Among 12 films that contain oxygen, a crystal with an ionisation energy of 8.257 eV within 0.100 eV is sought. The ionisation energy is obtained for one candidate after another from PBEsol+D3 calculations in GPAW. The geometries were taken from an earlier relaxation with PBEsol. Values of the band gap from earlier calculations are available for all candidates and are tabulated below.

```
candidate       crystal structure                   film  band gap (eV)
SnSiO4(010)                P2_1/c                  6.8 Å          1.890
ZnO(10-10)                      –  8 Å, O at the surface          0.985
Cu4SeO(110)                 P-43m                  6.6 Å          0.553
AlInO3(10-10)            P6_3/mmc                 11.3 Å          1.296
BeO(11-20)               wurtzite                  6.7 Å          6.487
Na2ZnGeO4(010)             C222_1                  7.7 Å          2.400
Ga2O3(100)                   C2/m                 11.9 Å          2.210
SnO2(100)                P4_2/mnm                 11.9 Å          1.305
SiO2(0001)                 P3_221                  5.4 Å          3.543
SiGeO4(100)               P-42_1m                  8.6 Å          2.974
GaInO3(100)                  C2/m                 19.1 Å          1.612
Bi2SeO2(101)               I4/mmm                  3.7 Å          1.597
```

Among films that contain oxygen, a larger band gap has in earlier results mostly gone with a higher ionisation energy. The choice of candidates is guided accordingly. The search begins with Ga2O3(100). Its ionisation energy is calculated as 7.078 eV. To raise the result, the next crystal has a larger band gap: SiO2(0001), at 3.543 eV. Its calculation gives 8.257 eV. This crystal meets the target of 8.257 eV within the tolerance and is the one sought.